Locating the pressure that yields the required minimum direct gap in BaClF (P4/nmm)

Runs with r2SCAN in VASP are used to determine the pressure at which BaClF (P4/nmm) has a minimum direct gap of 5.957 eV, within 0.007 eV. Calculations are available only at 0, 1.5, 3 and 4.5 GPa.

A first run at 4.5 GPa yields 5.815 eV. With the first result too low at an end of the range, only one side of the settings was left to try. Setting 3 GPa came next and yielded 5.863 eV. The last two runs, joined by a straight line, reach the target at approximately 0.1 GPa. The next run is therefore at 0 GPa, which gives 5.955 eV. This meets the target within the tolerance, so the search is complete after three runs.